The task is to pick out, from 10 films with (11-20) faces that contain fluorine, one that has an electron affinity of 3.893 eV within 0.200 eV. We calculate the electron affinity for a single candidate at a time with r2SCAN, run in the unnamed plane-wave code. The mean nearest-neighbour distance of each candidate is already known from earlier calculations, and the table below lists it.

```
candidate           crystal structure                     film  mean nearest-neighbour distance (Å)
BaNiF6(11-20)                    R-3m                    7.3 Å                                1.895
KNaY2F8(11-20)                      –   8 Å, Na at the surface                                2.225
Sr4Ca6S5F10(11-20)                  –  10 Å, Sr at the surface                                2.429
CaClF(11-20)                 P6_3/mmc                    3.9 Å                                2.375
RbKY2F8(11-20)                      –   8 Å, Rb at the surface                                2.263
RbSrCO3F(11-20)                 P-6m2                   13.2 Å                                1.842
KSrCO3F(11-20)                  P-6m2                    7.8 Å                                1.824
Ca6Zn4S5F10(11-20)                  –  10 Å, Zn at the surface                                2.160
MnNiF6(11-20)                     R-3                   12.4 Å                                1.814
RbSbF6(11-20)                     R-3                   15.5 Å                                2.023
```

We can let earlier results guide the search. Among films with (11-20) faces that contain fluorine, those with a larger mean nearest-neighbour distance have mostly shown a smaller electron affinity. For CaClF(11-20), the first candidate, the result is 2.222 eV. To bring the value up toward the target, we pick a crystal with a smaller mean nearest-neighbour distance, namely KNaY2F8(11-20) with 2.225 Å. It yields 0.977 eV. Contrary to the rule, KNaY2F8(11-20) takes us further from the target. Clearly the mean nearest-neighbour distance alone does not decide the outcome, so we carry on. Since the result is too low, the next candidate should have a smaller mean nearest-neighbour distance. RbSbF6(11-20), at 2.023 Å, gives 3.955 eV. Since this result falls within the tolerance, we have found the crystal that matches 3.893 eV, after three runs.